For WGeO5 (I4mm) we are looking for the pressure that gives a density of 4.91 g/cm³, with a tolerance of 0.01 g/cm³. The calculations use PBE in CP2K. Keep in mind that runs are possible only at 0, 1.5, 3, 4.5 and 6 GPa, and at no other setting.

At 3 GPa, our first calculation comes out at 4.97 g/cm³. The value so far is too high. We know that pressure raises the density, so the next setting should be on the side this points to. That is 0 GPa, and it gives 4.86 g/cm³. A straight line through the last two runs reaches the target at about 1.4 GPa. The nearest setting we can use is 1.5 GPa, and it gives 4.92 g/cm³. That is within the tolerance of the target, so the search ends here.